### Hunting for a particular entropy at 298 K among crystals that contain boron

Calculations with PBEsol in VASP, made one candidate at a time, are used to find which of 11 crystals that contain boron reaches an entropy at 298 K of 21.48 J/(K·mol of atoms), within 0.20 J/(K·mol of atoms). The candidates and their known values of mean atomic mass are these:

```json
[
  {"candidate": "Y2MgB6", "structure": "R-3m", "mean atomic mass (u)": 30},
  {"candidate": "AlBPN", "structure": "P3m1", "mean atomic mass (u)": 21},
  {"candidate": "ZrHfB2", "structure": "P4/mmm", "mean atomic mass (u)": 73},
  {"candidate": "Mn2B", "structure": "I4/mcm", "mean atomic mass (u)": 40},
  {"candidate": "MgSnB2O6", "structure": "R-3", "mean atomic mass (u)": 26},
  {"candidate": "AlMoB", "structure": "Cmcm", "mean atomic mass (u)": 45},
  {"candidate": "ZrNb2B6", "structure": "R-3m", "mean atomic mass (u)": 38},
  {"candidate": "V2MoB6", "structure": "R-3m", "mean atomic mass (u)": 29},
  {"candidate": "B2PN", "structure": "Cm", "mean atomic mass (u)": 17},
  {"candidate": "Zr2AlB6", "structure": "R-3m", "mean atomic mass (u)": 30},
  {"candidate": "OsB2", "structure": "P6_3/mmc", "mean atomic mass (u)": 71}
]
```

Looking at earlier results for crystals that contain boron, a higher mean atomic mass generally comes with a higher entropy at 298 K. This trend, limited to crystals that contain boron, shapes the search.

Beginning with AlBPN, we obtain an entropy at 298 K of 11.37 J/(K·mol of atoms).

Too low, so we turn to a higher mean atomic mass, choosing OsB2 (71 u), which gives 14.71 J/(K·mol of atoms).

The last result is too low. Going to a higher mean atomic mass means ZrHfB2, with 73 u, and its result is 21.58 J/(K·mol of atoms).

This crystal is the one the search set out to find.